## Lattice parameter c of YVBr2N2 (R3m) as a function of pressure

The aim is to find the pressure for which YVBr2N2 (R3m) has a lattice parameter c of 28.015 Å, to within 0.030 Å. Calculations with PBE+D3(BJ), carried out in VASP 6.6.1, serve this purpose. For this purpose, computations are limited to the values 0, 0.5, 1 and 1.5 GPa.

At 1.5 GPa, the first run produces a value of 27.873 Å. It is known that pressure usually shortens the lattice parameters. As the value at this stage is too low, the search proceeds to 1 GPa, which gives 28.033 Å. With this result the target of 28.015 Å is met within the tolerance, and the search is complete.